The task is to find, among 9 crystals of space group R3, a crystal whose effective electron mass is 0.49 mₑ. A deviation of 0.01 mₑ is allowed. The calculations use vdW-DF-cx in SIESTA 5.4.2, one crystal after another. All structures were first relaxed. This was done with PBE. Start with what is known. Earlier calculations give the following band gaps for the candidates.

```
candidate       band gap (eV)
YGaIn2O6                  1.9
Ba3Mg2ZnB3O9F3            4.1
MgZn5O6                   1.2
ScGaIn2O6                 2.2
LuGaIn2O6                 1.8
Ba3MgZn2B3O9F3            3.9
AlGaIn2O6                 1.9
CaZnSn2O6                 1.9
MgZnSn2O6                 1.8
```

What do earlier results tell us? For crystals of space group R3, the effective electron mass is mostly larger when the band gap is larger. We pick candidates with this in mind. Start with LuGaIn2O6. Its effective electron mass is 0.23 mₑ. The value falls short of the target. Next is Ba3Mg2ZnB3O9F3, with a larger band gap, namely 4.1 eV. The calculation gives 0.49 mₑ. The search ends here, since this crystal is the one we looked for.